# Effect of pressure on the minimum direct gap of Al3Ga3WO12 (R3)

At what pressure does the minimum direct gap of Al3Ga3WO12 (R3) come to 3.20 eV, within 0.01 eV? Calculations with PBEsol in VASP 6.6.1 answer this. Results are available solely for 0, 3, 6 and 9 GPa.

A first calculation at 0 GPa yields 3.13 eV. A value below the target at the outermost setting leaves settings on one side only. The next, 6 GPa, yields 3.20 eV. The target of 3.20 eV is thus met within the tolerance.